Calculations with MACE-MPA-0+D3(BJ) in MACE 0.3.16 are used to find the biaxial strain in the (010) plane for which Sr2ZrO4 (Pbam) attains a mean nearest-neighbour distance of 2.2340 Å, to within 0.0006 Å. The settings considered here are restricted to -1, -0.5, 0, +0.5 and +1 %.

At 0 %, a value of 2.2310 Å is obtained.

It is known that stretching a crystal usually moves its atoms apart. With the current value too low, the calculation was therefore repeated at +0.5 %, which yielded 2.2338 Å.

With this value, the target of 2.2340 Å is met within the tolerance, so the search was ended after two runs.